At which pressure does the volume per atom of Al2GaSb2As (Imm2) come to 25.899 Å³, within 0.100 Å³? We answer this with PBEsol runs in VASP. The setup allows runs at 0, 1.5, 3, 4.5 and 6 GPa and at no other settings.

We begin with 0 GPa, which yields 26.922 Å³. We know that pressure lowers the volume per atom. With the value too high, the next setting is 1.5 GPa, and it returns 26.269 Å³. We fit a straight line to the last two runs, which hits the target near 2.3 GPa. The run at 3 GPa, closest to that, gives 25.693 Å³. No setting meets the target. The neighbouring settings 1.5 GPa and 3 GPa bracket 25.899 Å³, yet both miss the tolerance. 3 GPa comes closest at 25.693 Å³, and linear interpolation puts the target near 2.5 GPa.